I sought the biaxial strain in the (10-10) plane at which the mean nearest-neighbour distance of YZnPO (R-3m) reaches 2.304 Å within 0.001 Å, using PET-OMAD-S calculations in UPET 0.3.1. Calculations can be carried out only at the following settings: -1.6, -0.8, 0, +0.8 and +1.6 %.

I began at +0.8 % and obtained 2.299 Å. Given that stretching a crystal usually moves its atoms apart, and that the value so far was too low, the appropriate next setting was +1.6 %. At this setting I found 2.304 Å. With this value inside the tolerance, I stopped the search after two runs in total.